We look for the share of Ba replaced by Sr at which BaZrO3 (cubic perovskite) has a density of 5.407 g/cm³. A difference of 0.040 g/cm³ is allowed. The runs use MACE-MPA-0 in MACE 0.3.16. Only a fixed set of settings can be used. These are 0, 33.3, 66.7 and 100 %.

The first run, at 0 %, gives 5.955 g/cm³. We started at an extreme setting. The value there is too high. This leaves settings on one side only. Next comes 33.3 %, with a result of 5.678 g/cm³. A straight line through the last two runs reaches the target at about 66 %. The nearest available setting is 66.7 %. It gives 5.390 g/cm³. This meets the target. The search is over after three runs.

The runs are summed up in the table that follows. They appear in the order in which they were made.

| share replaced (%) | density (g/cm³) |
|---|---|
| 0 | 5.955 |
| 33.3 | 5.678 |
| 66.7 | 5.390 |